The task is to find, among 11 crystals that contain oxygen, a crystal with a band gap of 2.44 eV. The tolerance is 0.20 eV. The calculations use LDA in CP2K 2026.2, one candidate at a time.

Before the search, the mean atomic mass is known for all candidates. Here are the values.

| candidate | mean atomic mass (u) |
|---|---|
| CsGaSeO (Pmm2) | 74.40 |
| HgO (rock salt) | 108.29 |
| SnSiO3 (Amm2) | 38.96 |
| CrAsO4 (Cmcm) | 31.82 |
| Al3GaO6 (R-3) | 24.67 |
| Ge2SbPO (Cm) | 62.80 |
| ZrSiO4 (F-43m) | 30.55 |
| GeO2 (fluorite) | 34.88 |
| Zn5CdS5O (P3m1) | 51.30 |
| MgO2 (R-3m) | 18.77 |
| La2O3 (P-3m1) | 65.16 |

Within crystals that contain oxygen, crystals with a higher mean atomic mass mostly show a smaller band gap. This comes from earlier results. It guides which candidate we try. CrAsO4 is the first candidate. It gives a band gap of 0.00 eV. The value is too low. We therefore choose a crystal with a lower mean atomic mass. That crystal is MgO2, with 18.77 u. It gives 2.53 eV. The value meets the target of 2.44 eV. The search ends with this crystal.